**Crystals with the wurtzite structure: selection by band gap**

This section searches 9 crystals with the wurtzite structure for a crystal with a band gap of 1.7 eV, allowing a deviation of 0.1 eV. Calculations with HSE06@PBE in GPAW are carried out for one candidate after another. Structural relaxation was done separately, with r2SCAN, before the properties were calculated.

The table lists each candidate together with its mean atomic mass, which is already known.

```
candidate  mean atomic mass (u)
ZnS                          49
SiC                          20
ZnSe                         72
ZnTe                         96
BN                           12
GaN                          42
GaAs                         72
GaP                          50
CdTe                        120
```

Among crystals with the wurtzite structure, a higher mean atomic mass has mostly gone with a smaller band gap in earlier results, and the search makes use of this.

For the first candidate, GaN, the calculated band gap is 3.2 eV.

This is too high, so the next candidate should have a higher mean atomic mass: ZnSe, with 72 u. It gives 2.3 eV.

Drawing a straight line through the two most recent results points to a mean atomic mass near 92 u. Among the crystals left, ZnTe, at 96 u, is nearest, and its result is 2.1 eV.

Because the last result is too high, the search moves to a crystal with a higher mean atomic mass, namely CdTe (120 u). The result is 1.4 eV.

The interval from 96 u to 120 u is where, according to the results and the guiding rule, the mean atomic mass of the wanted crystal should lie. None of the candidates not yet computed falls inside it, and the search therefore ended without a result. Its closest approach was CdTe, at 1.4 eV.